## ZrHf3O8 (Amm2): density against share of Hf replaced by Ti

This run series determines the share of Hf replaced by Ti at which the density of ZrHf3O8 (Amm2) reaches 9.54 g/cm³, within 0.20 g/cm³. Each run is a PBEsol calculation in GPAW 26.7.0. Calculations are restricted to the settings 0, 33.3, 66.7 and 100 %.

Run one uses 33.3 %. It yields 8.10 g/cm³. Since the value is too low, the setting has to change. Which way to change it is unknown after one run. The run at 0 % gives 9.54 g/cm³. The target of 9.54 g/cm³ is reached within the tolerance. The search stops after two runs.